At what biaxial strain in the (0001) plane does the maximum zone-centre phonon frequency without LO shift of MoTeS (R3m) come to 402.21 cm⁻¹, to within 1.00 cm⁻¹? I looked for it with PBE+D3(BJ), run in VASP. Any run would have to use one of 0, +1.2, +2.4 and +3.6 %.

The first run, at +1.2 %, gives 408.67 cm⁻¹.

That lies above the target. A second run at +2.4 % was needed to find the direction. It gives 402.82 cm⁻¹. This is close enough to 402.21 cm⁻¹. The search ends after two runs.